I look for the share of S replaced by Se that gives VWS4 (single layer) a lattice parameter a of 3.273 Å, within 0.008 Å. Method: PET-OMat-S, run in UPET 0.3.1. I can only run the calculation at 0, 25, 50, 75 and 100 %.

First run, at 0 %: 3.182 Å. Since the first run sat at an extreme setting and gave too low a value, only one direction is left to search. The next run used 25 %. It gave 3.218 Å. Closer, not there yet. I continue to 75 % and get 3.290 Å. The results at 25 % and 75 % bracket the target. At 50 %, between them, I get 3.252 Å. The search ends without a match. 50 % and 75 % are neighbouring settings whose results bracket 3.273 Å, yet both miss the tolerance. I keep 75 % as the closest, at 3.290 Å. Interpolating linearly, 3.273 Å would be reached at about 64 %.

All runs described above are listed below in the order I made them.

| share replaced (%) | a (Å) |
|---|---|
| 0 | 3.182 |
| 25 | 3.218 |
| 75 | 3.290 |
| 50 | 3.252 |